This search looked for a crystal among 12 crystals that contain phosphorus whose maximum zone-centre phonon frequency without LO shift came to 821 cm⁻¹ within 20 cm⁻¹, calculating each candidate in turn with revPBE in SIESTA.

The known values of mean atomic mass for the candidates were:

| candidate | structure | mean atomic mass (u) |
|---|---|---|
| Al2PN | P-4m2 | 24.7 |
| K3P | P6_3/mmc | 37.1 |
| MoP | WC type | 63.5 |
| AlBP2 | P-4m2 | 24.9 |
| LaP | rock salt | 84.9 |
| Al3As2P | P3m1 | 43.6 |
| BP | zinc blende | 20.9 |
| Al2PN | R3m | 24.7 |
| InP | wurtzite | 72.9 |
| MgSnP2 | P3m1 | 51.2 |
| TaNbP2 | Imm2 | 84.0 |
| GaBP2 | P-4m2 | 35.6 |

Earlier results for crystals that contain phosphorus had shown that those with a higher mean atomic mass mostly had a lower maximum zone-centre phonon frequency without LO shift. This guided the choice of candidates.

First, MoP was calculated, giving 396 cm⁻¹.

A result that low called for a lower mean atomic mass. The next candidate, BP, with a mean atomic mass of 20.9 u, gave 814 cm⁻¹.

The result matched the target of 821 cm⁻¹ within the tolerance, so this crystal was the one sought.